The density of MgZnO2 (P3m1) depends on the biaxial strain in the (0001) plane. We seek the setting that gives 4.31 g/cm³, within 0.01 g/cm³, using calculations with SevenNet-l3i5 in SevenNet 0.13.0. Calculations are available only at the following settings: -4.5, -3, -1.5 and 0 %.

The first run, at 0 %, gives 4.10 g/cm³. As the value found so far is too low and stretching a crystal usually lowers its density, the search continues with -1.5 %. The result at this setting is 4.16 g/cm³. A straight line through the last two runs reaches the target at about -5.2 %. The nearest available setting is -4.5 %, which gives 4.31 g/cm³. The result therefore meets the target within the tolerance. In total, three runs were needed.

The following table gathers the runs just described, arranged in the order in which they were performed.

\begin{tabular}{lr}
\hline
strain (\%) & density (g/cm³) \\
\hline
0 & 4.10 \\
-1.5 & 4.16 \\
-4.5 & 4.31 \\
\hline
\end{tabular}